For HgO (Pnma), the question is which share of Hg replaced by Bi yields a lattice parameter b of 4.80 Å, within 0.04 Å. The answer is sought through rVV10 calculations performed with the unnamed plane-wave code. The admissible settings are limited to 0, 6.25, 12.5 and 25 %.

Starting at 6.25 %, the value obtained is 5.48 Å. This is too high. As a single run does not show which direction to take, a second run is made at 12.5 %. It gives 5.26 Å. A straight line through the last two runs reaches the target at about 25.6 %. The nearest available setting, 25 %, gives 4.78 Å. The target is thereby reached within the tolerance, which ends the search after a total of three runs.